The aim is to find the biaxial strain in the (001) plane at which the mean nearest-neighbour distance of CeCo2Si2 (I4/mmm) reaches 2.4626 Å, within 0.0020 Å. This is determined from PBE calculations in GPAW 26.7.0. Only the following settings can be computed: -2, -1, 0, +1 and +2 %.

Starting at -2 %, the result is 2.4281 Å. The value so far is too low. Since stretching a crystal usually moves its atoms apart, the next setting is 0 %, which gives 2.4514 Å.

From a straight line through the two latest points, the target lies at about +1.0 %. At +1 %, the nearest setting, the result is 2.4626 Å. With this result the target of 2.4626 Å is met within the tolerance, after three runs in total.